For AlCuCl4 (P2/m), the strain along [100] under uniaxial stress is sought at which the uniaxial stress comes to -0.4 GPa within 0.1 GPa. The runs use PBE+D4 in CP2K 2026.2. Calculations are available only at the following settings: -2.4, -1.2, +1.2 and +2.4 %.

A first run is made at +1.2 %. It gives 0.3 GPa. It is known that more stretching needs more tensile stress. As the value is too high, the search moves to -2.4 % and obtains -0.8 GPa. The last two runs, joined by a straight line, meet the target at about -1.1 %. The run at -1.2 %, the nearest available, gives -0.4 GPa. The value falls inside the tolerance around the target, -0.4 GPa, and the search ends.

The runs appear in the table below in the order in which they were carried out.

```
strain (%),uniaxial stress (GPa)
1.2,0.3
-2.4,-0.8
-1.2,-0.4
```